## Worked example: the strain along [010] under uniaxial stress at which In2SbCl (Pmn2_1) reaches a given minimum direct gap

Here the strain along [010] under uniaxial stress is varied until the minimum direct gap of In2SbCl (Pmn2_1) lies within 0.01 eV of 0.81 eV. Every run uses HSE06@PBE and the program GPAW. The crystal structures had been relaxed beforehand with PBEsol. The calculations can be carried out only at the following settings: -2, -1, 0, +1 and +2 %.

At −2 % the calculation gives 0.94 eV. The opening run, at an extreme setting, gave too high a value. That leaves settings on a single side. Next is 0 %, with a result of 0.90 eV. We moved in the right direction but fell short, and the next run is therefore at +1 %. It yields 0.85 eV. From a linear estimate, about +1.8 % should hit the target. The closest available setting is +2 %, and its result is 0.81 eV. This meets the target of 0.81 eV within the tolerance, and the search ends after four runs.